Thickness of a film with (11-20) faces required for a target minimum direct gap in CdZnS2 (R3m)

For CdZnS2 (R3m), the thickness of a film with (11-20) faces giving a minimum direct gap of 1.980 eV, within 0.010 eV, is located through PBE calculations in SIESTA 5.4.2. The answer must come from runs at 5.9, 7.9, 9.9 and 11.8 Å, since these are the only settings that can be computed.

The search begins at 5.9 Å, with a result of 2.205 eV.

The first run already used a setting at the end of the range, and its value came out too high. That leaves only the settings on one side of it, so the next run uses 7.9 Å. It gives 2.163 eV.

The step moved toward the target but fell short, so 9.9 Å is next: 2.042 eV.

Continuing in the same direction to 11.8 Å gives 1.978 eV.

This is close enough to 1.980 eV. The search is complete.